The search covers 11 crystals of space group Cm, looking for an electronic permittivity of 3.509 within 0.200. I calculated the electronic permittivity for one candidate at a time, with r2SCAN in the unnamed code. Previous calculations provide the band gap of all candidates, as follows:

| candidate | band gap (eV) |
|---|---|
| Sc2GeSnO7 | 4.266 |
| Y2ScGaN4 | 1.196 |
| CuAg2Se3C3N3 | 2.027 |
| AlGa3Te2S4 | 2.429 |
| La2SiGeO7 | 4.907 |
| CuAg2SeC3S2N3 | 2.254 |
| B4As3P | 1.244 |
| GaBP2 | 1.205 |
| CaCu2SiSeS3 | 1.834 |
| Al2SiGeO7 | 4.550 |
| Zn2AlAgSeS3 | 2.216 |

For crystals of space group Cm, earlier results suggest a trend: the band gap and the electronic permittivity tend to move in opposite directions, so those with a larger band gap mostly have a lower electronic permittivity. This guides which one to pick.

Starting with La2SiGeO7, the calculated electronic permittivity is 3.267.

Since the value falls short, the next candidate is Sc2GeSnO7, whose band gap of 4.266 eV is smaller. The result is 3.635.

This crystal is the answer, since its result is within the tolerance of the target.